## Bulk modulus of Si (diamond) as a function of share of Si replaced by Ge

Goal: find the share of Si replaced by Ge at which Si (diamond) has a bulk modulus of 78.9 GPa, within 1.0 GPa. We use Tersoff calculations in LAMMPS 22 Jul 2025. The data set covers 0, 25, 50, 75 and 100 % and no other settings.

We start at 100 %. This gives 75.9 GPa. At the end setting of the first run, the value was too low. So the search can only move one way. 75 % comes next, with a result of 80.9 GPa. No available setting works. 75 % gives a result on one side of 78.9 GPa and 100 % on the other. They are neighbours. Both miss the tolerance. The nearest result is 80.9 GPa, from 75 %. Interpolating between the two gives about 85 %.